Screening point defects in crystals that contain sulfur for a target change in volume per atom

Question: which of 12 point defects in crystals that contain sulfur reaches a change in volume per atom of -0.456 %, to within 0.100 %? Candidates are run one after another with PBE+D3(BJ) in GPAW.

Earlier calculations give the distance to the site's neighbours of each candidate, listed below.

```
candidate	crystal structure	defect	mean distance to neighbours (Å)
Mo4Te3Se2S3	P3m1	Fe-doped, cell of 36 atoms	2.523
NbWSeS3	Pmm2	16.7% P	2.440
Sn2SeS3	P3m1	Br-doped, +1% biaxial strain in the (0001) plane, cell of 24 atoms	2.880
SnS2	CdI2 type	Sb-doped, −1.2% biaxial strain in the (0001) plane, cell of 27 atoms	2.615
Mo2SeS3	P-3m1	Sb-doped, cell of 36 atoms	2.794
WMoSeS3	P3m1	16.7% Bi	2.903
Mo2TeSeS2	P3m1	Ta-doped, −3% biaxial strain in the (0001) plane, cell of 24 atoms	2.392
SnSeS	P3m1	Br-doped, cell of 27 atoms	2.893
W4Se7S	Pm	14.3% Bi	2.924
WSeS	P-3m1	25% P	2.431
ReMoSeS3	Pm	16.7% Cl	2.725
WMoSe2S2	P-6m2	25% As, +1.5% biaxial strain in the (0001) plane	2.578
```

Since earlier results for point defects in crystals that contain sulfur show a larger distance to the site's neighbours mostly going with a larger change in volume per atom, the search follows that pattern when choosing candidates. Starting with Sb-doped SnS2, we get -0.034 %. Since that is too high, we pick Fe-doped Mo4Te3Se2S3, whose distance to the site's neighbours is smaller at 2.523 Å. Its result is -0.503 %. So this is the crystal we were looking for.